## Finding the right strain along [100] under uniaxial stress for a chosen volume per atom in WSi2 (I4/mmm)

At which strain along [100] under uniaxial stress does the volume per atom of WSi2 (I4/mmm) reach 13.181 Å³, within 0.020 Å³? Calculations with PBEsol in VASP 6.6.1 can answer this. Runs were possible at a fixed set of settings only. These were -3, -2, -1 and 0 %.

A first calculation at 0 % gives 13.380 Å³. It is known that stretching a crystal usually gives it more volume. With the value too high, the search turns to -2 %. The result there is 13.217 Å³. We keep going the same way, to -3 %. That gives 13.139 Å³. No setting hits the target. -3 % and -2 % sit next to each other, and their results bracket 13.181 Å³. Both miss by more than the tolerance allows. -2 % comes closest, at 13.217 Å³. Drawing a straight line between them puts the target near -2.5 %.

The table below lists every run described above, in the order they were made.

```
strain (%)	volume per atom (Å³)
0	13.380
-2	13.217
-3	13.139
```